## Target Young's modulus: a search among crystals of four elements

The question is which of 14 crystals of four elements has a Young's modulus of 236.01 GPa, within 9.00 GPa. We calculate the Young's modulus one candidate at a time with PET-MAD-S 1.6 in UPET. We already have the volume per atom of every candidate from earlier calculations. The table sums it up.

```
candidate           volume per atom (Å³)
Ta2W3MoN6 (Amm2)                    10.3
TiTaAlRu (P4mm)                     15.7
YScInN3 (C2/m)                      12.9
MgZn3Hg2Se6 (Cm)                    25.4
Ta2PN2Cl (Pc)                       14.3
AlGaInP3 (Imm2)                     22.1
ScAl4Ga3N8 (Pm)                     11.3
CaMgBiF (P4/nmm)                    22.3
AlIn2As2P (Cm)                      25.5
K6Au2Si5Ge3 (Pm)                    29.5
Al2InAsP2 (P3m1)                    23.0
Ba2TiMoO6 (P4/mmm)                  13.0
ZrMoSiC (R3m)                       14.5
In4SbAsP2 (P-42m)                   28.5
```

The choice is guided by earlier results for crystals of four elements, where a larger volume per atom usually came with a lower Young's modulus.

We start with Ba2TiMoO6. Its Young's modulus is 259.19 GPa. The result is above target, so a larger volume per atom is called for. ZrMoSiC has 14.5 Å³ and comes out at 240.42 GPa. That matches the target of 236.01 GPa, and the search ends with this crystal.